Here the question is at what strain along [001] under uniaxial stress the mean nearest-neighbour distance of TiV2WO8 (P2/m) comes to 1.9602 Å within 0.0006 Å, and it is answered by MACE-MPA-0 calculations run in MACE 0.3.16. Runs are restricted to -3, -1.5, 0, +1.5 and +3 %.

A value of 1.9590 Å is obtained in the first run, at -1.5 %.

Because stretching a crystal usually moves its atoms apart, a result that is too low points to 0 % as the next setting. That run gives 1.9618 Å.

The settings -1.5 % and 0 % are neighbours among those available, and the target of 1.9602 Å lies between their results. Neither result is within the tolerance, however. The closer of the two is -1.5 %, with 1.9590 Å, and a straight line between the two results reaches 1.9602 Å at about -0.9 %.